### Tuning the band gap of PbTiO3 (I4/mcm) by pressure

Aim: to find the pressure at which the band gap of PbTiO3 (I4/mcm) reaches 2.97 eV, within 0.01 eV. Method: GLLB-SC calculations in GPAW 26.7.0. Before these calculations, all structures were relaxed with PBE. Only the settings 0, 4, 8, 12 and 16 GPa are available for the calculations.

At 0 GPa the first result is 3.02 eV.
The first run used an end setting of the range and its result was too high, so only settings on one side remain. The next is 4 GPa, which gives 2.97 eV.
This is within the tolerance, and the search ends.